The in-plane stress of Cd4TeSe2S (Pm) is to reach −0.8 GPa, within 0.2 GPa, by choice of the biaxial strain in the (001) plane. Runs use LDA in CP2K. The available settings are limited to -2, -1, +1 and +2 %.

Starting at +2 % gives 1.5 GPa.

The current value is too high. It is known that more stretching needs more tensile stress. The next setting is therefore +1 %, giving 0.7 GPa.

The last two runs, joined by a straight line, put the target at about −0.9 %. The run at −1 %, nearest available, gives −0.7 GPa.

That is close enough to the target, so the search stops here.